This search covers 12 crystals that contain caesium. We seek an effective electron mass of 0.43 mₑ within 0.01 mₑ. Each candidate is calculated in turn with PBE in SIESTA 5.4.2. The band gap of the candidates, from earlier calculations, is listed below.

```
candidate     structure  band gap (eV)
Cs2SnPbI3Cl3       Pmmm          1.033
Cs4Cu6Te5          P31m          1.942
CsCa2Nb3O10      P4/mmm          1.478
Cs2KInI6          Fm-3m          1.149
Cs2SnPbICl5        Pmmm          1.217
CsGaF4            I-4m2          5.373
Cs2SrSnCl6       P4/mmm          1.791
CsPbI3           P4/mbm          1.589
CsAsH2O4         P2_1/m          3.756
Cs3Na3Br2O2        Fmmm          0.959
Cs5AgSe3          P-62m          0.981
Cs3BiSbBr9         P3m1          2.325
```

Among crystals that contain caesium, those with a larger band gap mostly have a larger effective electron mass, according to earlier results. The search uses this trend.

For Cs5AgSe3, the first candidate, the effective electron mass is 0.27 mₑ. Since this is too low, a crystal with a larger band gap is taken next: Cs3BiSbBr9, with a band gap of 2.325 eV, which gives 0.45 mₑ. By a straight line through the last two points, the target lies near a band gap of 2.176 eV. We take Cs4Cu6Te5, with 1.942 eV, and obtain 0.43 mₑ. The result is close enough to 0.43 mₑ, so this is the crystal looked for.